Finding the strain along [111] under uniaxial stress that gives MnGa4 (Im-3m) a desired mean nearest-neighbour distance

For MnGa4 (Im-3m), we searched for the strain along [111] under uniaxial stress that brings the mean nearest-neighbour distance to 2.420 Å, allowing a deviation of 0.002 Å, using PBE as implemented in GPAW. Runs are available at -3, -1.5, 0, +1.5 and +3 % and at no other settings.

Our first calculation was done at 0 %. It yields 2.432 Å.

The value so far is too high. Since stretching a crystal usually moves its atoms apart, the next run moved to -1.5 %, which gave 2.419 Å.

This meets the target of 2.420 Å within the tolerance, which concludes the search.

For exactly 2.420 Å, interpolating between the runs gives a setting of about -1.38 %.